**Screening crystals that contain lead for a target transverse speed of sound**

Among 11 crystals that contain lead, one is wanted with a transverse speed of sound of 2.47 km/s, give or take 0.02 km/s. The transverse speed of sound comes from rev-vdW-DF2 calculations in VASP, run for one candidate at a time. The table below lists the volume per atom of each candidate, taken from earlier calculations.

| candidate | volume per atom (Å³) |
|---|---|
| PbTe (rock salt) | 34.574 |
| PbSe (NiAs type) | 29.712 |
| Pb2TeSe (P4/mmm) | 32.116 |
| MgPb2S3 (P-3m1) | 23.394 |
| Pb4Te3Se (Pm-3m) | 33.374 |
| Pb4TeSe3 (Pm-3m) | 30.793 |
| PbS (NiAs type) | 26.793 |
| Ag2PbPI (P3m1) | 26.556 |
| PbTiO3 (P4mm) | 12.785 |
| PbSe (rock salt) | 29.353 |
| PbS (rock salt) | 26.515 |

Earlier results for crystals that contain lead show that those with a larger volume per atom mostly have a lower transverse speed of sound, which helps guide the choice. Starting with Pb2TeSe, the calculation gives 1.82 km/s. That is too low, so the next candidate has a smaller volume per atom: PbTiO3, with 12.785 Å³. It gives 2.47 km/s. That matches 2.47 km/s within the tolerance, so this crystal is the one sought, found after two runs.